**Determination of the biaxial strain in the (001) plane at which Ta3NbC4 (Pm-3m) attains a target minimum optical phonon frequency**

It was to be determined at which biaxial strain in the (001) plane the minimum optical phonon frequency of Ta3NbC4 (Pm-3m) comes to 130.28 cm⁻¹ within 0.80 cm⁻¹. Calculations were performed with the unnamed plane-wave code at the PBE level. No runs can be carried out except at 0, +0.8, +1.6 and +2.4 %.

The search was started at +1.6 %. The result was 135.38 cm⁻¹. With the value above the target and only one run available, a second point was required. At +2.4 %, 130.19 cm⁻¹ was obtained.

This lies within the tolerance, and the search is ended. By interpolation between the runs, exactly 130.28 cm⁻¹ would be reached at about +2.386 %.